Using VASP with PBE+D3(BJ), we look for the share of Cu replaced by Au at which the lattice parameter a of CuCl2 (C2/m) comes to 7.04 Å, to within 0.01 Å. Sampling is restricted to 0, 8.33, 16.67 and 25 %, with nothing in between.

With 8.33 % as the starting point, the value is 6.93 Å.

One point cannot show which way raises the value, so a second run is made at 0 %: 6.84 Å.

By a linear estimate, the target lies at about 18.5 %. Running at the nearest setting, 16.67 %, yields 7.04 Å.

The target of 7.04 Å is met within the tolerance, and the search is complete after three runs.